Finding a target minimum direct gap among crystals that contain zinc

Among 15 crystals that contain zinc, one with a minimum direct gap of 3.206 eV (tolerance 0.100 eV) is wanted. Candidates are calculated singly with PBE in SIESTA.

Earlier calculations give the following values of volume per atom for the candidates.

```json
[
  {"candidate": "MgZn2CdO4", "structure": "P3m1", "volume per atom (Å³)": 13.463},
  {"candidate": "Zn2Al3GaO8", "structure": "R-3m", "volume per atom (Å³)": 10.096},
  {"candidate": "MgZn4O5", "structure": "R3m", "volume per atom (Å³)": 12.432},
  {"candidate": "MgZnSiO4", "structure": "C2/m", "volume per atom (Å³)": 10.937},
  {"candidate": "ZnPb4Te3S2", "structure": "Cm", "volume per atom (Å³)": 32.813},
  {"candidate": "Mg3ZnCd2Se3S3", "structure": "Cm", "volume per atom (Å³)": 25.880},
  {"candidate": "LaZnPO", "structure": "P4/nmm", "volume per atom (Å³)": 18.381},
  {"candidate": "K4ZnP2", "structure": "R-3m", "volume per atom (Å³)": 34.133},
  {"candidate": "Mg3Zn2CdSe6", "structure": "P3m1", "volume per atom (Å³)": 26.766},
  {"candidate": "ZnIn2Se4", "structure": "I-42m", "volume per atom (Å³)": 28.682},
  {"candidate": "ZnCd3Se4", "structure": "P3m1", "volume per atom (Å³)": 27.892},
  {"candidate": "CaZnW2O8", "structure": "P2", "volume per atom (Å³)": 12.513},
  {"candidate": "SrZn3O4", "structure": "R-3m", "volume per atom (Å³)": 11.613},
  {"candidate": "BaZnTeSe", "structure": "R3m", "volume per atom (Å³)": 30.092},
  {"candidate": "ZnPtF6", "structure": "R-3", "volume per atom (Å³)": 12.947}
]
```

For crystals that contain zinc, earlier results link a larger volume per atom to a smaller minimum direct gap in most cases. This trend guides which candidate is tried next.

The first candidate is ZnPtF6, with a minimum direct gap of 1.990 eV. That is too low, so a crystal with a smaller volume per atom comes next: Zn2Al3GaO8, with a volume per atom of 10.096 Å³. It gives 3.416 eV. A linear estimate from the last two results points to a volume per atom near 10.516 Å³. The closest remaining candidate is MgZnSiO4, at 10.937 Å³, with a result of 3.204 eV. With this result, the sought crystal is found and the search is complete.